The task is to find, among 11 crystals of four elements, one with a formation energy of -2.05 eV/atom, within 0.10 eV/atom. Candidates are calculated one by one with MACE-MPA-0+D3(BJ) in MACE 0.3.16. The table lists the mean nearest-neighbour distance of each candidate from earlier calculations.

| candidate | structure | mean nearest-neighbour distance (Å) |
|---|---|---|
| Sr2ZrTiO6 | P4mm | 2.0851 |
| Ba2TiSnO6 | Fm-3m | 2.1730 |
| Ba2TaGaN4 | P4mm | 2.1527 |
| VCu3Se3S | R3m | 2.2908 |
| WMoTeSe3 | P2/m | 2.5650 |
| AlGa5SbAs5 | P2 | 2.4713 |
| ScBiSeO2 | I4mm | 2.3584 |
| SiGeSn2O8 | R3m | 1.7170 |
| BaSrZr2O6 | I4mm | 2.2366 |
| Al3GaSbAs3 | Cm | 2.4706 |
| CdHgSeS | P3m1 | 2.5921 |

Earlier results for crystals of four elements show that a larger mean nearest-neighbour distance mostly goes with a higher formation energy. This guides the choice among these candidates.

1. The first candidate is Ba2TiSnO6. Its formation energy comes out at -2.89 eV/atom.
2. Since the result is too low, the next choice is ScBiSeO2, with a larger mean nearest-neighbour distance of 2.3584 Å. The calculation gives -2.10 eV/atom.

This crystal meets the target. No further candidates are needed.